Among 11 crystals that contain potassium, I wanted one with a Debye temperature of 641.15 K, to within 20.00 K. The Debye temperature was calculated with PET-MAD-S 1.6 in UPET for one candidate at a time.

For each candidate the mean atomic mass is already known and given here.

| candidate | structure | mean atomic mass (u) |
|---|---|---|
| K6MgTe4 | P6_3mc | 70 |
| CsKICl | R3m | 84 |
| K8SbP5 | Amm2 | 42 |
| K5PS4Cl2 | Amm2 | 35 |
| KTaO3 | cubic perovskite | 54 |
| CsKSnCl6 | F-43m | 56 |
| K2AlF5 | P4/mmm | 25 |
| K4HgAsP | R3m | 66 |
| RbKAlAgF6 | F-43m | 37 |
| KB6 | Pm-3m | 15 |
| KWN2F | P4/mmm | 54 |

I chose the next candidate using a trend from earlier results for crystals that contain potassium: where the mean atomic mass is higher, the Debye temperature is mostly lower.

I began with K8SbP5 and got 242.28 K.

To bring the value up I chose K2AlF5, with a lower mean atomic mass (25 u). It gives 385.59 K.

That is too low, so next is a crystal with a lower mean atomic mass: KB6, with 15 u. It gives 934.43 K.

After three runs, the search ends without a match. Going by the results so far and the rule I used to pick candidates, the crystal I am after should have a mean atomic mass between 15 u and 25 u, but none of the untried candidates falls in that range. The closest I got was K2AlF5, at 385.59 K.